Which of the films with (11-20) faces that contain oxygen has the wanted maximum atomic spin moment

Among 9 films with (11-20) faces that contain oxygen, we look for one whose maximum atomic spin moment is 2.45 μB, allowing 0.10 μB. Each candidate's maximum atomic spin moment is calculated in turn using PBEsol in VASP.

Earlier calculations provide the density of states near the Fermi level for each of the candidates, which we collect in the table below.

| candidate | crystal structure | film | DOS within 0.2 eV of the Fermi level (states/eV per atom) |
|---|---|---|---|
| Pr2SeO2(11-20) | P-3m1 | 3.9 Å | 2.46 |
| MgFeO2(11-20) | R-3m | 7.4 Å | 0.36 |
| ZnCoSO(11-20) | P3m1 | 5.2 Å | 0.52 |
| MgZnCuO3(11-20) | P3m1 | 8.0 Å | 0.39 |
| MnAsO3(11-20) | R3m | 10.9 Å | 0.17 |
| Mn2ZnO6(11-20) | P-31m | 9.6 Å | 0.37 |
| La2CoCuO6(11-20) | R-3 | 5.5 Å | 0.41 |
| TiSbO3(11-20) | R3m | 8.5 Å | 0.50 |
| Ce2SO2(11-20) | P-3m1 | 3.9 Å | 2.73 |

Earlier results for films with (11-20) faces that contain oxygen show that those with a higher density of states near the Fermi level mostly have a smaller maximum atomic spin moment, and we use this to guide the choice of the next candidate.

We start with La2CoCuO6(11-20) and obtain a maximum atomic spin moment of 1.89 μB.

That is too low, so the next candidate should have a lower density of states near the Fermi level: MgFeO2(11-20), with 0.36 states/eV per atom, which gives 3.61 μB.

The value is too high. A higher density of states near the Fermi level should help, so we take MgZnCuO3(11-20), whose density of states near the Fermi level is 0.39 states/eV per atom, and obtain 0.54 μB.

The result is too low, so we pick Mn2ZnO6(11-20), which has a lower density of states near the Fermi level of 0.37 states/eV per atom. Its calculation gives 2.37 μB.

We have therefore found the crystal in question and can stop here.